Among 14 crystals that contain indium, we want one whose volume per atom is 13.86 Å³, within 1.00 Å³. The volume per atom comes from PBE calculations in VASP 6.6.1, one crystal at a time.

For every candidate, the mean atomic mass is known in advance. Here it is.

| candidate | mean atomic mass (u) |
|---|---|
| InH3 (Pmmm) | 29 |
| In2C (CdI2 type) | 81 |
| Zn3In4O (P-4m2) | 84 |
| GaInO2 (C2) | 54 |
| In3Sb2As (Pmm2) | 110 |
| In7O (Fm-3m) | 102 |
| InBiO (P4/mmm) | 113 |
| Al5InSb6 (C2) | 82 |
| Ga3InP4 (P-4m2) | 56 |
| InH (zinc blende) | 58 |
| AlIn2As3 (P3m1) | 80 |
| InAs5 (P6/mmm) | 82 |
| Sc2Ga3In2 (P6/mmm) | 76 |
| In2CuO4 (I4/mmm) | 51 |

We use a trend from earlier results. In crystals that contain indium, a higher mean atomic mass usually comes with a larger volume per atom.

Candidate 1 is In2C. We get a volume per atom of 18.37 Å³. The result is too high, so we go to a lower mean atomic mass. The next candidate is Sc2Ga3In2 (mean atomic mass 76 u). We get 43.14 Å³. With Sc2Ga3In2, we are further from the target than before. The rule of thumb is not exact, and the mean atomic mass is not the whole story. We continue. To lower the result, the next candidate has a lower mean atomic mass: In2CuO4 at 51 u, yielding 11.97 Å³. A straight line through the last two results reaches the target at a mean atomic mass of about 53 u. The nearest remaining candidate is GaInO2, with 54 u. We get 13.26 Å³. This value is close enough to 13.86 Å³. We have found our crystal.